The task is to find, among 15 crystals that contain germanium, one whose density equals 7.694 g/cm³ within 0.100 g/cm³. Calculations with SevenNet-0 in SevenNet 0.13.0 are done one candidate at a time.

The table gives the mean atomic mass of each candidate. These values are known in advance.

| candidate | structure | mean atomic mass (u) |
|---|---|---|
| Ge3Sn3N8 | Cc | 49.01 |
| ZrGeSb | P4/nmm | 95.20 |
| ZrTi2GeO8 | Imm2 | 32.30 |
| LuVGe4 | F222 | 86.07 |
| Zn2GeSnAs4 | I-4 | 77.72 |
| VGeO4 | Cmmm | 31.26 |
| Hf2TiGeO8 | P2 | 50.46 |
| SiGeSn2 | P-4m2 | 84.53 |
| CoGe2 | Cmce | 68.06 |
| HfSi2GeO8 | Cm | 36.27 |
| Pd2SiGe | P4mm | 78.39 |
| Ge4PbTe2Se3 | R3m | 98.98 |
| MnNi2Ge | Heusler | 61.24 |
| SrPd2Ge2 | I4/mmm | 89.14 |
| Ta2NbGe6 | C222 | 98.95 |

For crystals that contain germanium, earlier results indicate that the mean atomic mass and the density tend to rise together. This informs which candidate to try.

The starting candidate is Pd2SiGe. The value obtained is 8.411 g/cm³. The value is too high. A lower mean atomic mass is called for, so CoGe2 comes next (68.06 u). The result is 7.698 g/cm³. This is the crystal we were looking for.